Search over biaxial strain in its plane for GeSb2Te3Se (single layer). Target film height: 10.742 Å ± 0.020 Å. Method PBEsol, program VASP 6.6.1. The available settings are 0, +1, +2 and +4 %, and no others can be run.

The first calculation, at +4 %, returns 10.449 Å. Run one sat at the edge of the available settings and came out too low. With one side left to search, +1 % is next. Result: 10.750 Å.

This result is close enough to 10.742 Å, and the search ends. Interpolated setting for exactly 10.742 Å: about +1.08 %.